Task: find the share of Si replaced by Ge at which MoSi2 (P6_222) has an onset of strong absorption of 0.93 eV, within 0.02 eV. The runs use r2SCAN in VASP. Runs are possible only at 0, 33.3, 50 and 83.3 %.

The first run is at 0 %. It gives 1.33 eV. The first run sat at an end of the range. Its value was too high. So only the settings on one side are left. We try 33.3 % next and get 1.17 eV. A straight line through the last two runs reaches the target at about 83 %. The nearest available setting is 83.3 %. It gives 0.93 eV. This is within the tolerance. The search ends.